This memo describes a search among 8 crystals of three elements for one with a band gap of 2.2 eV, within 0.2 eV. Candidates are calculated one by one with PBE+D3 in GPAW 26.7.0. All crystal structures had been relaxed with LDA before the present calculations were made.

The table below lists the known mean atomic mass for each candidate.

```
candidate         mean atomic mass (u)
GaIn2P3 (Cm)                        65
LiSi2N3 (Cmc2_1)                    18
MgSnO3 (R-3)                        38
Si3GeO8 (Immm)                      24
GaInSb2 (P3m1)                     107
SiGe3O8 (Immm)                      31
InTlSe2 (I4/mcm)                   119
BaCu3O4 (Cmmm)                      49
```

For crystals of three elements, earlier results indicate that the band gap is mostly smaller where the mean atomic mass is higher. This trend is used to select the next candidate.

The first candidate is BaCu3O4, whose band gap comes out as 0.0 eV. With the result too low, a candidate with a lower mean atomic mass is selected, namely LiSi2N3 at 18 u. It yields 5.2 eV. A linear estimate from the last two results places the target near a mean atomic mass of 36 u. The closest remaining candidate is MgSnO3, at 38 u. Its result is 2.9 eV. Outcome: the target of 2.2 eV was not reached. Taken together with the guiding rule, the results so far place the wanted mean atomic mass between 38 u and 49 u. No candidate not yet tried has a value in that interval, and the search has accordingly been stopped. The closest value obtained was 2.9 eV, for MgSnO3.